**Adjusting strain along [010] under uniaxial stress to set the transverse strain of NaCO2 (P2_1/c)**

Target: transverse strain of NaCO2 (P2_1/c) equal to -0.38 %, tolerance 0.04 %. Variable: strain along [010] under uniaxial stress. Method: PBEsol. Program: VASP 6.6.1. Runs are available only at the following settings: -1, -0.5, +0.5 and +1 %.

Run 1, at -0.5 %: 0.21 %. The current result is too high. It is known that a crystal that is stretched in one direction usually shrinks across it. Accordingly, +0.5 % is chosen next. Result: -0.20 %.

A straight line through the two most recent results crosses the target at approximately +0.94 %. Calculated at +1 %: -0.40 %. The search is terminated: the tolerance is satisfied after three runs.